Which of 16 crystals that contain aluminium has a minimum direct gap of 8.5 eV, within 0.2 eV? The minimum direct gap was calculated with PBE in GPAW, one candidate at a time. The geometries used here come from an earlier relaxation with PBEsol, not with the method that produced the tabulated values. We already know the mean atomic mass for all candidates, as shown below.

```
candidate	mean atomic mass (u)
YAlSe3 (P6_3/mmc)	70.6
Al2In4AsP5 (Pmm2)	61.9
AlGa4InP6 (Cm)	50.5
ScAl2InN4 (P2/m)	33.7
AlInAsP (Pmm2)	61.9
ScAlGa2S6 (R3)	40.4
AlGa5Sb6 (P31m)	92.2
GaAlAs2 (Cm)	61.6
LuScAl2O6 (R3)	37.0
Al3GaSb4 (Amm2)	79.7
ScAl2N3 (I-4m2)	23.5
InAlN2 (P4/mmm)	42.5
Sc3Al2N5 (Immm)	25.9
AlGa4InN6 (P3m1)	42.1
Al2AsP (Cm)	40.0
AlF3 (ReO3 type)	21.0
```

The choice is guided by earlier results for crystals that contain aluminium. In these, crystals with a higher mean atomic mass mostly have a smaller minimum direct gap.

1. Starting with AlGa4InP6, the calculated minimum direct gap is 1.4 eV.
2. That is too low, so a crystal with a lower mean atomic mass comes next: ScAl2N3, with a mean atomic mass of 23.5 u. It gives 2.5 eV.
3. Too low, so we looked for a lower mean atomic mass. The choice is AlF3, whose mean atomic mass is 21.0 u, and the result is 8.5 eV.

The search is finished: this is the crystal that was sought, found after three runs.